Screening films that contain sulfur by their electron affinity

In this example we ask which of 13 films that contain sulfur has an electron affinity of 3.895 eV, within 0.100 eV. The electron affinity is calculated for one candidate at a time, using SCAN in VASP. All structures had been relaxed beforehand, using PBE. For each candidate, the band gap is known from earlier calculations and is shown below.

\begin{tabular}{lrrr}
\hline
candidate & crystal structure & film & band gap (eV) \\
\hline
LaCuSO(11-20) & P-6m2 & 8.0 Å & 2.0 \\
CsCSN(100) & – & 8 Å, S at the surface & 4.6 \\
Ge4SnTe4S(11-20) & R3m & 8.4 Å & 0.8 \\
MgMnS2(010) & Cm & 7.3 Å & 1.5 \\
MgCdSeS(11-20) & P3m1 & 8.4 Å & 2.5 \\
Li2ScBiS4(010) & C2/m & 3.8 Å & 3.1 \\
CdS(10-10) & wurtzite & 18.2 Å & 1.6 \\
MgZnSeS(11-20) & P3m1 & 6.1 Å & 3.1 \\
Cd5Te4S(11-20) & R3m & 9.2 Å & 1.6 \\
BeCd2Se2S(010) & Imm2 & 18.4 Å & 1.6 \\
Si5S2O8(001) & – & 9 Å, S at the surface & 3.3 \\
Pb4SeS3(10-10) & R-3m & 6.2 Å & 0.5 \\
ZnS(10-10) & P6\_3mc & 16.7 Å & 2.2 \\
\hline
\end{tabular}

Among films that contain sulfur, a larger band gap has mostly gone together with a smaller electron affinity in earlier results. This helps us decide which candidate to try next.

Our starting candidate is Pb4SeS3(10-10), whose electron affinity is found to be 4.333 eV. The result exceeds the target. Following the rule of thumb, we move to a larger band gap and calculate Ge4SnTe4S(11-20), whose band gap is 0.8 eV. The result is 4.098 eV. If we draw a straight line through the last two results, we expect the target near a band gap of 1.1 eV. The closest remaining crystal is MgMnS2(010) (1.5 eV), which yields 4.019 eV. A straight line through the last two results places the target at a band gap of about 2.6 eV. Of the remaining candidates, MgCdSeS(11-20) comes nearest, with 2.5 eV, and it gives 3.818 eV. This is the crystal we were looking for, and the search ends here after four runs.